We seek the share of Cu replaced by Au at which the Poisson's ratio of YCu (CsCl type) comes to 0.3099, within 0.0020. Each run is a calculation with PBEsol in VASP. The settings open to calculation are 0, 33.3, 66.7 and 100 %.

The first run, at 66.7 %, gives 0.3275. The result lies above the target. A single run cannot reveal the trend, so the next run is at 0 %. The value there is 0.2859. A straight line through the last two runs reaches the target at about 38 %. The nearest available setting is 33.3 %, and it gives 0.3088. The tolerance is satisfied. The search therefore ends.

For reference, the next table records every run in this section. The rows follow the order in which the runs were made.

```json
[
  {"share replaced (%)": 66.7, "Poisson's ratio": 0.3275},
  {"share replaced (%)": 0, "Poisson's ratio": 0.2859},
  {"share replaced (%)": 33.3, "Poisson's ratio": 0.3088}
]
```